Goal of this workflow: among 10 films with (001) faces, find one whose ionisation energy is within 0.1 eV of 3.3 eV. The candidates are calculated one at a time in VASP 6.6.1 at the PBEsol level. We started from structures that had been relaxed with PBE. Earlier calculations give the band gap of all candidates, collected in the following table.

| candidate | crystal structure | film | band gap (eV) |
|---|---|---|---|
| Ti3Se2O4(001) | – | 7 Å, Se at the surface | 0.607 |
| PbS(001) | rock salt | 15.0 Å | 0.788 |
| YN(001) | rock salt | 7.4 Å | 0.269 |
| CeO2(001) | I4_1/amd | 5.9 Å | 1.306 |
| HfTiO4(001) | P2/c | 10.2 Å | 2.758 |
| In2WO6(001) | P4_2/mnm | 19.3 Å | 1.244 |
| Si(001) | Cmcm | 6.4 Å, H-capped | 0.646 |
| AgCl(001) | rock salt | 5.6 Å | 1.292 |
| ScAl2InO6(001) | P2_1/c | 10.3 Å | 1.702 |
| CaMoO4(001) | I4_1/a | 8.7 Å | 3.298 |

Among films with (001) faces, a larger band gap has mostly gone with a higher ionisation energy in earlier results, and the search uses this to choose candidates.

For PbS(001), the first candidate, we get 4.5 eV. We need to come down, so we try YN(001), whose band gap of 0.269 eV is smaller. The calculation gives 3.2 eV. This crystal meets the target within the tolerance. The search took two runs in total.